**Reaching a wanted minimum direct gap in YAgO2 (P6_3/mmc): a scan of the biaxial strain in the (11-20) plane**

Using r2SCAN in Quantum ESPRESSO 7.5, we search for the biaxial strain in the (11-20) plane that gives YAgO2 (P6_3/mmc) a minimum direct gap of 3.334 eV, within 0.006 eV. Before these calculations, the structures were relaxed with a different method, PBEsol. The choice is limited to -1.5, -1, -0.5 and 0 %, because runs were possible only at these settings.

The search begins at 0 %, and the result there is 3.282 eV. With the first run at the limit of the range and its value too low, only the settings on the far side were left to try. -0.5 % came next and gave 3.316 eV. The last step was in the right direction but too short. Continuing to -1 % gives 3.347 eV. The target of 3.334 eV lies between the results for -1 % and -0.5 %, which are neighbours among the available settings. Neither result is within the tolerance, so the search found no matching setting. The nearest is -1 % at 3.347 eV, and linear interpolation puts the target at about -0.79 %.